## Screening films with (101) faces that contain copper for a target work function

Which of 11 films with (101) faces that contain copper has a work function of 2.69 eV, within 0.10 eV? We calculate the work function one candidate at a time with PBE in VASP. We start from the mean nearest-neighbour distance of the candidates, as found in earlier calculations.

```
candidate        crystal structure                     film  mean nearest-neighbour distance (Å)
NiCuRu2(101)                     –   8 Å, Cu at the surface                                2.477
Zr4CuHg(101)                P4/mmm                   12.4 Å                                2.956
CuO(101)                  P4_2/mmc                   10.3 Å                                1.901
Al10Cu3Pt2(101)                  –  10 Å, Pt at the surface                                2.501
LaCuSbO(101)                P4/nmm                    7.6 Å                                2.385
Cu4SeO3(101)                     –  10 Å, Se at the surface                                1.982
La2InCu2(101)               P4/mbm                    5.3 Å                                2.740
Al10Cu3Ir2(101)                  –  10 Å, Ir at the surface                                2.487
Al2Cu(101)                       –  10 Å, Cu at the surface                                2.518
Cu4SO3(101)                      –   10 Å, S at the surface                                1.965
Al10Cu3Ru2(101)                  –  10 Å, Ru at the surface                                2.477
```

Earlier results for films with (101) faces that contain copper show that those with a larger mean nearest-neighbour distance mostly have a smaller work function, which guides our choice among them. Starting with Al10Cu3Ir2(101), we obtain a work function of 4.53 eV. The value is above the target. The next candidate should have a larger mean nearest-neighbour distance. La2InCu2(101) has 2.740 Å, and it gives 2.71 eV. With this result the crystal meets the target of 2.69 eV, and we stop after two runs.